### Adjustment of the density of Si7Ge8Sn (P-4m2) through the pressure

The question addressed here is which pressure yields a density of 4.32 g/cm³ for Si7Ge8Sn (P-4m2), within 0.01 g/cm³. It is answered by LAK calculations in VASP. Runs can be carried out at 0, 2, 4 and 6 GPa and at no other settings.

A first run at 0 GPa gives 4.03 g/cm³. Because pressure raises the density, and the current value is too low, the search was moved to 4 GPa. There, 4.23 g/cm³ was obtained. The last two runs define a straight line that meets the target near 5.8 GPa. The closest setting that can be used is 6 GPa, which gives 4.32 g/cm³. The search ends at 6 GPa, which gives 4.32 g/cm³ and thus meets the target after three runs.

A complete list of the runs, arranged in the sequence in which they were carried out, is given in the table below.

\begin{tabular}{lr}
\hline
pressure (GPa) & density (g/cm³) \\
\hline
0 & 4.03 \\
4 & 4.23 \\
6 & 4.32 \\
\hline
\end{tabular}